# Which value of the thickness of a film with (0001) faces gives Al2O3 (R-3c) the required mean nearest-neighbour distance

We want the thickness of a film with (0001) faces that brings the mean nearest-neighbour distance of Al2O3 (R-3c) to 1.742 Å, with a tolerance of 0.004 Å. To find it, we run calculations with PBEsol in VASP at several settings. Keep in mind that results can be obtained for 4.3, 8.7, 13 and 17.4 Å only, so those are the settings we can check.

As a starting point we take 13 Å, which gives 1.817 Å.

Too high so far. To see which way the value moves, we make a second run at 17.4 Å, which gives 1.828 Å.

That step was in the wrong direction, so we try 8.7 Å instead. It gives 1.797 Å.

Since the last change went the right way but not far enough, the next setting is 4.3 Å. It gives 1.743 Å.

The result falls within the tolerance, so the search is finished after four runs.